## Search over shear strain between [001] and [110] for a chosen mean nearest-neighbour distance of Si (diamond)

This search looks for the shear strain between [001] and [110] that brings the mean nearest-neighbour distance of Si (diamond) to 2.3373 Å, to within 0.0010 Å, using PBEsol calculations in Quantum ESPRESSO. The set of permitted settings is limited to 0, +1.5, +3 and +4.5 %.

At 0 %, the first run yields 2.3522 Å. With the first run at an end of the range and its value too high, only one direction is left to explore. The workflow continues with +1.5 %: 2.3447 Å.

The last two runs define a straight line that meets the target at about +3.0 %. The nearest possible setting, +3 %, yields 2.3374 Å. With this result inside the tolerance, the workflow finishes after three runs.